Determination of the pressure yielding a specified lattice parameter c for TaNbN2 (Pmm2)

The question is at which pressure the lattice parameter c of TaNbN2 (Pmm2) comes to 5.087 Å, within 0.004 Å. It was answered by calculations with PET-OMat-S using UPET 0.3.1. No settings other than 0, 5, 10 and 15 GPa can be used in the calculations.

The calculation at 0 GPa, the first of the series, gave 5.139 Å. The result up to this point was too high. This, together with the fact that pressure usually shortens the lattice parameters, led to 10 GPa being calculated next, and 5.088 Å was obtained. This lies within the tolerance, and the search was ended after two runs.